## A target band gap among crystals of three elements

Among 11 crystals of three elements, the search looks for one with a band gap of 1.4 eV, within 0.1 eV. Each candidate is calculated separately with LDA in GPAW 26.7.0. A prior relaxation with PBEsol provided the crystal structures for these calculations.

Each candidate's mean atomic mass is available in advance and appears in the table below.

| candidate | structure | mean atomic mass (u) |
|---|---|---|
| ZrVN2 | P4/mmm | 43 |
| TiGeO4 | P2_1/c | 31 |
| Al5InAs6 | P3m1 | 58 |
| LuGaO3 | P6_3/mmc | 59 |
| GaIn2N3 | Cc | 57 |
| K4BeP2 | R-3m | 32 |
| LiPdPt3 | P2_1/m | 140 |
| Ge2N2O | Cmc2_1 | 38 |
| WSnS4 | Imma | 72 |
| LaNi2Ge2 | I4/mmm | 80 |
| FeNiPt2 | P4/mmm | 126 |

Among crystals of three elements, a higher mean atomic mass mostly goes with a smaller band gap, according to earlier results. This guides the choice of candidates.

The search starts with LaNi2Ge2, which gives 0.0 eV.

Too low. The next candidate, TiGeO4, has a lower mean atomic mass of 31 u and gives 1.4 eV.

With this value inside the tolerance, the crystal is the one sought, and the workflow finishes after two runs.